For ScPb2SbO6 (P4/mmm), we search for the strain along [110] under uniaxial stress that brings the effective hole mass to 0.55 mₑ within 0.01 mₑ. Each run is an optB88-vdW calculation in SIESTA. The crystal structures had been relaxed with PBEsol before these calculations. Keep in mind that calculations can be run only at -3, -2, -1 and 0 %, so the answer has to be one of these settings.

The first run, at 0 %, gives 0.62 mₑ. Because the first run already sat at the end of the range and came out too high, every remaining setting lies on one side of it. We therefore continued with -2 % and obtained 0.55 mₑ. With this result inside the tolerance, the search is complete. It took two runs in total.